Which of the crystals of space group Pmma has the wanted maximum zone-centre phonon frequency without LO shift

Among 15 crystals of space group Pmma, we want one with a maximum zone-centre phonon frequency without LO shift of 133 cm⁻¹, give or take 30 cm⁻¹. The calculations use MACE-MPA-0 in MACE and treat one candidate per run. The following table gives the known mean atomic mass of each candidate.

```
candidate  mean atomic mass (u)
RuMo                       98.5
IrMo                      144.1
LuHfNO2                    79.9
InPd2Sb                   112.4
ZnCdSnO4                   51.5
FeCoNi2                    58.0
YHfNO2                     62.7
NbAlO4                     30.6
MgZnSnO4                   38.9
AgAu3Sn4                  146.7
InAu3O2                   123.0
Pb2SO                     115.6
ZnGeSnO4                   45.8
TiSiO4                     23.3
Fe3Ni2Pt                   80.0
```

To choose the next candidate, the workflow relies on earlier results for crystals of space group Pmma: in these, a higher mean atomic mass mostly comes with a lower maximum zone-centre phonon frequency without LO shift.

Our first calculation, for InPd2Sb, gives a maximum zone-centre phonon frequency without LO shift of 180 cm⁻¹. Too high, so we choose a higher mean atomic mass. The next candidate is Pb2SO (115.6 u), which gives 278 cm⁻¹. Here the rule of thumb fails: the result for Pb2SO lies further from the target. The mean atomic mass is only part of the picture, and the search continues. Since the value is too high, we pick InAu3O2, whose mean atomic mass is higher at 123.0 u. The calculation gives 480 cm⁻¹. The result for InAu3O2 does not follow the rule of thumb and moves away from the target. We keep in mind that the mean atomic mass is not the only factor and go on. Since the value is too high, we pick AgAu3Sn4, whose mean atomic mass is higher at 146.7 u. The calculation gives 162 cm⁻¹. This is the crystal the search was looking for.